The search covered 9 crystals with the wurtzite structure, and the aim was a volume per atom of 11.996 Å³, within 0.900 Å³. The volume per atom was obtained for each candidate in turn with PBE+D3 in VASP.

Before the search, the mean atomic mass of every candidate was available. These values are listed in the table that follows.

| candidate | mean atomic mass (u) |
|---|---|
| AlN | 20.49 |
| GaAs | 72.32 |
| ZnTe | 96.49 |
| MgTe | 75.95 |
| CdSe | 95.69 |
| CdS | 72.23 |
| ZnS | 48.72 |
| CdTe | 120.00 |
| SiC | 20.05 |

The selection was guided by earlier results for crystals with the wurtzite structure, in which the volume per atom was mostly larger where the mean atomic mass was higher.

Starting with GaAs, the calculation gave 23.226 Å³.

The value lay above the target. The next candidate therefore had a lower mean atomic mass: AlN, with 20.49 u, which gave 10.485 Å³.

As the value was below the target, ZnS was calculated next, having a higher mean atomic mass, 48.72 u. It gave 19.513 Å³.

After three runs, the search was brought to a close with no crystal found. The results gathered up to that point, read according to the guiding rule, placed the mean atomic mass of the sought crystal between 20.49 u and 48.72 u. No remaining candidate had a value in that interval, and the closest result had been 10.485 Å³ for AlN.